# Which strain along [010] under uniaxial stress gives Co7Ru (Amm2) the mean nearest-neighbour distance we want?

I want the mean nearest-neighbour distance of Co7Ru (Amm2) to come to 2.4573 Å, within 0.0030 Å, and I search for the strain along [010] under uniaxial stress that achieves this with PBE calculations in VASP. Runs are available at -1, 0, +1 and +2 % and at no other setting.

The first calculation is at 0 %. It gives 2.4628 Å. The current result is too high. I use the fact that stretching a crystal usually moves its atoms apart to choose the side, and run -1 %. The result is 2.4498 Å. The target of 2.4573 Å falls between the results of the neighbouring settings -1 % and 0 %, and neither lies within the tolerance. So I end without a match and note 0 % as the closest, with 2.4628 Å. Drawing a straight line between the two results, I estimate about -0.4 %.